## Determination of the strain along [0001] under uniaxial stress at which GaIn2SbAs2 (P3m1) attains a specified uniaxial stress

For GaIn2SbAs2 (P3m1), runs with PBEsol in VASP 6.6.1 were used to locate the strain along [0001] under uniaxial stress that gives a uniaxial stress of 1.07 GPa ± 0.10 GPa. The search is restricted to the computed settings, namely -1.6, -0.8, +0.8 and +1.6 %.

The first run, at +0.8 %, gives 0.68 GPa. As more stretching needs more tensile stress, and the value obtained so far was too low, the search continued with +1.6 %. The result was 1.35 GPa. The search ends without a match. Settings +0.8 % and +1.6 % are neighbours, and their results bracket 1.07 GPa, yet both fall outside the tolerance. Linear interpolation places the target at roughly +1.27 %. The nearest result is that of +1.6 %, namely 1.35 GPa.